Out of 10 lithium vacancies, we want one whose defect formation energy comes to 5.14 eV, with a tolerance of 0.10 eV. The defect formation energy is computed with PBE in VASP 6.6.1, one candidate after another. The table below lists the outward shift of the neighbours of each candidate, taken from earlier calculations.

| candidate | crystal structure | defect | mean outward shift of neighbours (Å) |
|---|---|---|---|
| Li16Nb2N8O | R-3 | Li vacancy (next to 5 Li, 3 N and 1 O), cell of 26 atoms | −0.107 |
| Li4IN | R-3m | Li vacancy (6-fold site), cell of 23 atoms | −0.258 |
| LiNbSO | Pmm2 | Li vacancy, cell of 31 atoms | 0.093 |
| LiCoO2 | R-3m | Li vacancy, cell of 27 atoms | 0.051 |
| Li2NbBiO6 | R3 | Li vacancy (3-fold site), cell of 39 atoms | 0.179 |
| Li3YBi2 | P-3m1 | Li vacancy (14-fold site), cell of 35 atoms | −0.038 |
| Li2ZrN2 | P-3m1 | Li vacancy, cell of 44 atoms | −0.080 |
| KLiHfN2 | P-4m2 | Li vacancy, cell of 29 atoms | 0.105 |
| Li2PtOsO6 | R-3 | Li vacancy, cell of 39 atoms | 0.035 |
| Li | bcc | Li vacancy, cell of 31 atoms | −0.176 |

Within lithium vacancies, earlier results link the two properties. Crystals with a larger outward shift of the neighbours mostly have a higher defect formation energy, and we pick the next candidate with this in mind.

1. For the Li vacancy in Li16Nb2N8O, the first crystal we try, the result is 2.40 eV.
2. Since the result is too low, the next candidate should have a larger outward shift of the neighbours. We take the Li vacancy in Li2NbBiO6 (0.179 Å) and get 5.20 eV.

That matches the target within the tolerance, and the search ends with this crystal.